From 14 films that contain oxygen, a crystal is to be identified whose ionisation energy is 4.567 eV, within 0.200 eV. The ionisation energy is obtained one candidate at a time from vdW-DF-cx calculations in VASP. All calculations use crystal structures that had previously been relaxed with PBE. Earlier calculations give the following values of band gap for the candidates.

```
candidate     crystal structure    film  band gap (eV)
HfTiO4(010)                  Pc  10.0 Å            2.9
LaYO3(11-20)               P3m1   7.6 Å            2.4
ZrO2(100)              P4_2/nmc   9.1 Å            2.9
MgPbO2(100)              P4/nmm   8.0 Å            0.4
SiO2(001)              P4_12_12  10.6 Å            3.6
YNbO4(001)                 P2/c  10.6 Å            3.4
MgTiO3(0001)                R-3  18.7 Å            2.1
Cu2O(111)                 Pn-3m   5.0 Å            0.7
ZnO(10-10)             wurtzite  11.4 Å            0.9
HfO2(001)                rutile  19.4 Å            3.4
AlPO4(001)                 P2_1   9.0 Å            3.8
SiGeO4(110)              C222_1   5.1 Å            4.1
HfSnO4(101)            I4_1/amd   9.7 Å            1.9
In2O3(010)                 Pbcn  11.2 Å            0.2
```

Among films that contain oxygen, a larger band gap has in earlier results mostly gone with a higher ionisation energy, and the search is guided accordingly.

The first candidate is HfTiO4(010), whose ionisation energy comes out as 7.338 eV.

As the value exceeds the target, the next candidate should have a smaller band gap. This is MgPbO2(100), at 0.4 eV, which gives 4.500 eV.

The result matches the target of 4.567 eV within the tolerance, so this crystal is the one looked for, found after two runs.